In this example we want to find the pressure at which the lattice parameter c of Ti2Si3C5 (P3m1) comes to 13.1125 Å, within 0.0090 Å. We answer this with calculations using PBE in GPAW. Only 0, 2, 4 and 8 GPa are available as settings for the runs, and any answer must be chosen from among them.

At 0 GPa, the starting point of the search, the result is 13.2032 Å. Since the result so far is too high and since pressure usually shortens the lattice parameters, the sensible next step is 4 GPa. Running it gives 13.1103 Å. This is close enough to 13.1125 Å to count as a match, so no further runs are needed. In total we made two runs. Interpolating between the calculated points, we estimate that the value would be exactly 13.1125 Å at roughly 3.91 GPa.